For NaI (rock salt), the goal is a lattice parameter a of 6.347 Å, with a tolerance of 0.009 Å. The setting to vary is the pressure, and each run is a PW91 calculation in GPAW. The available runs cover 0, 0.5, 1 and 1.5 GPa and nothing in between.

The first run, at 0 GPa, gives 6.526 Å.

It is known that pressure usually shortens the lattice parameters. With the current value too high, the search moves to 0.5 GPa and obtains 6.459 Å.

A straight line through the last two runs reaches the target at about 1.34 GPa. The nearest available setting is 1.5 GPa, which gives 6.350 Å.

This lies close enough to the target to end the search.